### Search among crystals that contain silicon for a chosen maximum zone-centre phonon frequency without LO shift

We searched 12 crystals that contain silicon for one with a maximum zone-centre phonon frequency without LO shift of 351.70 cm⁻¹, to within 30.00 cm⁻¹. Candidates were calculated one after the other with rev-vdW-DF2 in VASP 6.6.1. For all candidates, the mean atomic mass is already known. The values are given in the following table.

\begin{tabular}{lr}
\hline
candidate & mean atomic mass (u) \\
\hline
NbSiC2 (R3m) & 36.25 \\
SiO2 (CdI2 type) & 20.03 \\
HfPtSi (half-Heusler) & 133.89 \\
TaSi (rock salt) & 104.52 \\
ZrSiC2 (P-6m2) & 35.83 \\
PtSiSnC (R3m) & 88.47 \\
TiSiC2 (P-6m2) & 24.99 \\
SiI4 (P-43m) & 107.14 \\
Ca2SiO4 (I4/mmm) & 24.61 \\
Si3H (P-3m1) & 21.32 \\
SiC (P6\_3/mmc) & 20.05 \\
GeSiC2 (P-6m2) & 31.18 \\
\hline
\end{tabular}

Earlier results for crystals that contain silicon show that those with a higher mean atomic mass mostly have a lower maximum zone-centre phonon frequency without LO shift. We use this to guide the choice of candidates.

The search begins with Si3H. Its maximum zone-centre phonon frequency without LO shift is 2111.93 cm⁻¹.

The value lies above the target. A crystal with a higher mean atomic mass is therefore next: HfPtSi, whose mean atomic mass is 133.89 u. It gives 258.33 cm⁻¹.

The value lies below the target. A crystal with a lower mean atomic mass is therefore next: TaSi, whose mean atomic mass is 104.52 u. It gives 360.36 cm⁻¹.

This crystal is the one we were looking for, and the search ends here.